Target in-plane stress of GaSb (wurtzite): search over the biaxial strain in the (0001) plane

We search for the biaxial strain in the (0001) plane that gives GaSb (wurtzite) an in-plane stress of 1.1 GPa within 0.1 GPa. The in-plane stress is calculated with PBEsol in GPAW. Only the settings -1, -0.5, +0.5 and +1 % are available for calculation.

The search starts at +0.5 %, which gives 0.6 GPa. The search has so far given a value that is too low. We used the fact that more stretching needs more tensile stress to choose the next setting. That setting is +1 %. The result is 1.1 GPa. This result matches the target of 1.1 GPa within the tolerance. The search ends here, after two runs.